The aim is to identify the biaxial strain in the (001) plane for which the mean nearest-neighbour distance of PbF4 (I4/mmm) equals 2.072 Å to within 0.001 Å. This is addressed by calculations with Quantum ESPRESSO 7.5 at the rev-vdW-DF2 level. The settings accessible to the calculations are restricted to 0, +0.5, +1 and +1.5 %.

Starting at 0 %, the calculation yields 2.061 Å.

It is known that stretching a crystal usually moves its atoms apart. With the value so far too low, +1 % was therefore calculated next, giving 2.069 Å.

A linear estimate from the last two runs places the target at about +1.38 %. The calculation is therefore performed at +1.5 %, the closest available setting, and yields 2.073 Å.

Since the deviation from 2.072 Å is within the tolerance, this setting was accepted and the search was terminated after three runs.

The runs are summarized below in chronological order.

| strain (%) | mean nearest-neighbour distance (Å) |
|---|---|
| 0 | 2.061 |
| 1 | 2.069 |
| 1.5 | 2.073 |